The task is to find, among 16 crystals that contain silicon, one with a mean nearest-neighbour distance of 2.5823 Å, give or take 0.0400 Å. Candidates are calculated one by one with PBE in VASP. For every candidate, the mean atomic mass is known in advance:

| candidate | mean atomic mass (u) |
|---|---|
| SiSn (wurtzite) | 73.4 |
| HfNbSi (Pnma) | 99.8 |
| Ag4SiCO6 (C2) | 47.3 |
| TiSiN2O (Cc) | 24.0 |
| SiSnPbC (Pmm2) | 91.5 |
| Cs2Li2SiO4 (P-1) | 41.3 |
| ZrTiSiGe (P2_1) | 60.0 |
| Zr2HfTaSi4 (Pmmm) | 81.8 |
| ZnHgSiSe4 (I-4) | 87.1 |
| Ni3RuSi8 (Pm-3m) | 41.8 |
| Zr2HfSi3C6 (P31m) | 43.1 |
| Pt7Si4 (P-6m2) | 134.4 |
| SiO2 (P6_222) | 20.0 |
| TiTaSi2 (Pmmm) | 71.2 |
| Si7Ge3Sn2 (Cm) | 54.3 |
| MgZn2SiO5 (P4/nmm) | 29.2 |

Previous results for crystals that contain silicon suggest a useful rule: where the mean atomic mass is higher, the mean nearest-neighbour distance is mostly larger too. The search makes use of this.

The first candidate is Ni3RuSi8, with a mean nearest-neighbour distance of 2.3695 Å.

Too low, so we turn to a higher mean atomic mass, choosing ZrTiSiGe (60.0 u), which gives 2.5733 Å.

This is the crystal being sought, so the search ends here.